Target: a transverse strain of 0.523 % for GaP (zinc blende), within 0.050 %. Variable: strain along [001] under uniaxial stress. Method: PBEsol in VASP. Runs can be made only at -1.6, -0.8, +0.8 and +1.6 %. Settings in between cannot be run.

First run: +1.6 %, giving -0.480 %.

Because a crystal that is stretched in one direction usually shrinks across it and the current value is too low, the next setting to try is +0.8 %. This yields -0.244 %.

From the last two runs, a straight line puts the target at about -1.80 %. At -1.6 % the value is 0.507 %.

The target was 0.523 %. This result is within the tolerance, so the search ends.